# Finding the biaxial strain in the (001) plane at which GaInSbAs (Pmm2) reaches a set volume per atom

The task is to find the biaxial strain in the (001) plane at which GaInSbAs (Pmm2) has a volume per atom of 28.16 Å³, to within 0.04 Å³. I use PET-OMAD-S in UPET for the runs. Calculations can be run at -1.5, -0.75, 0, +0.75 and +1.5 %, but not at values in between or beyond these.

My first run is at +0.75 % and gives 28.56 Å³.
The value so far is too high. Since stretching a crystal usually gives it more volume, I moved to -0.75 %, which gave 28.18 Å³.
The value is within the tolerance, which completes the search in two runs.